Matching a wanted effective hole mass within crystals that contain cadmium

We search 10 crystals that contain cadmium for an effective hole mass of 1.913 mₑ, within 0.010 mₑ, calculating one candidate after another with PBEsol in VASP.

Earlier calculations give the band gap of each candidate. The table below lists them.

| candidate | structure | band gap (eV) |
|---|---|---|
| Be5CdSe6 | P3m1 | 1.42 |
| BaCdC2O6 | R-3m | 2.67 |
| Cd4TeSeS2 | P1 | 0.46 |
| Mg3CdSe4 | P-43m | 1.93 |
| Mg4Zn3CdTe8 | R3m | 1.27 |
| CdTe | P6_3mc | 0.66 |
| Mg2Cd2HgSe4S | Pm | 0.45 |
| CsLuCdSe3 | Cmcm | 2.04 |
| MgCd3Se2S2 | Amm2 | 1.08 |
| MgZnCd2Te2S2 | P1 | 1.20 |

The choice follows a trend seen for crystals that contain cadmium. Earlier results show that a larger band gap mostly comes with a larger effective hole mass.

1. First up is MgZnCd2Te2S2, which gives 0.279 mₑ.
2. Since that is too low, we choose CsLuCdSe3, with a larger band gap of 2.04 eV, and obtain 0.430 mₑ.
3. Too low. We move to a larger band gap and take BaCdC2O6, with 2.67 eV, which gives 1.912 mₑ.

So this crystal is the one we were looking for.